The mean nearest-neighbour distance of Sb2TeSe2 (R-3m) should reach 2.871 Å, within 0.001 Å. The biaxial strain in the (0001) plane needed for this is found by PBE+D3(BJ) calculations in VASP. The available settings are limited to -1, 0, +1 and +2 %.

We start at +1 % and obtain 2.890 Å. Because stretching a crystal usually moves its atoms apart, a value that is too high points to the next setting, 0 %. It gives 2.880 Å. A straight line through the last two runs reaches the target at about -0.9 %. The nearest available setting, -1 %, gives 2.871 Å. This lies within the tolerance, and the search is complete.